Search among films that contain aluminium for a specified electron affinity

A crystal with an electron affinity of 3.92 eV, within a tolerance of 0.06 eV, is sought among 14 films that contain aluminium. Calculations are performed one crystal at a time, with HSE06@PBE in GPAW. The geometries were taken from an earlier relaxation with PBEsol.

The following values of band gap were taken from earlier calculations on the candidates.

<table>
<tr><th>candidate</th><th>crystal structure</th><th>film</th><th>band gap (eV)</th></tr>
<tr><td>Al2InAsP2(100)</td><td>Imm2</td><td>6.0 Å</td><td>1.12</td></tr>
<tr><td>Al2SiGeO7(010)</td><td>Cm</td><td>11.8 Å</td><td>4.78</td></tr>
<tr><td>AlBN2(11-20)</td><td>P3m1</td><td>10.0 Å</td><td>3.80</td></tr>
<tr><td>AlSb(110)</td><td>zinc blende</td><td>4.4 Å</td><td>1.98</td></tr>
<tr><td>AlGa4As5(100)</td><td>Imm2</td><td>4.0 Å</td><td>2.27</td></tr>
<tr><td>Al3Ga2As3P2(010)</td><td>Cm</td><td>5.9 Å</td><td>0.99</td></tr>
<tr><td>Al2InAs2P(100)</td><td>I-4m2</td><td>8.1 Å</td><td>1.66</td></tr>
<tr><td>AlIn2P3(010)</td><td>Imm2</td><td>6.1 Å</td><td>1.24</td></tr>
<tr><td>Al2GaAsP2(010)</td><td>Imm2</td><td>11.7 Å</td><td>1.69</td></tr>
<tr><td>AlGaInAs3(100)</td><td>Imm2</td><td>8.2 Å</td><td>1.59</td></tr>
<tr><td>GaAlN2(11-20)</td><td>–</td><td>8 Å, Al at the surface</td><td>3.42</td></tr>
<tr><td>AlInAsP(11-20)</td><td>P3m1</td><td>8.1 Å</td><td>2.11</td></tr>
<tr><td>AlGaInP3(010)</td><td>Imm2</td><td>5.9 Å</td><td>1.03</td></tr>
<tr><td>AlGaInN3(010)</td><td>Cm</td><td>6.5 Å</td><td>2.33</td></tr>
</table>

Among films that contain aluminium, a larger band gap has mostly been found together with a smaller electron affinity in earlier results, and the search is guided accordingly. The search begins with Al2SiGeO7(010), giving 3.72 eV. To bring the value up, the next pick had a smaller band gap. It was AlBN2(11-20), whose band gap was 3.80 eV, and the result was 2.09 eV. The result for AlBN2(11-20) moved away from the target, contrary to the rule of thumb, so the band gap is evidently not the only factor. The search continues. As the last result is too low, Al3Ga2As3P2(010), with a smaller band gap (0.99 eV), was calculated next and gave 4.80 eV. Joining the last two results by a straight line, the target corresponds to a band gap of approximately 1.90 eV. The calculation for AlSb(110), the nearest remaining candidate at 1.98 eV, gave 3.48 eV. A straight line through the last two results put the target at a band gap of about 1.65 eV. Of the remaining candidates, Al2InAs2P(100) came nearest (1.66 eV) and gave 3.91 eV. This crystal reproduces 3.92 eV within the tolerance and is therefore the one that was looked for.